**Setting the band gap of Al4SbAsP2 (Pmm2) by pressure**

At which pressure does the band gap of Al4SbAsP2 (Pmm2) reach 0.44 eV, within 0.01 eV? PBE+D3 calculations in CP2K answer this. The accessible settings are limited to 0, 1.5, 3 and 6 GPa.

The first run, at 0 GPa, gives 0.58 eV.

The opening run, at an extreme setting, gave too high a value. That leaves settings on a single side. Next is 3 GPa, with a result of 0.45 eV. This is within the tolerance, so the search ends.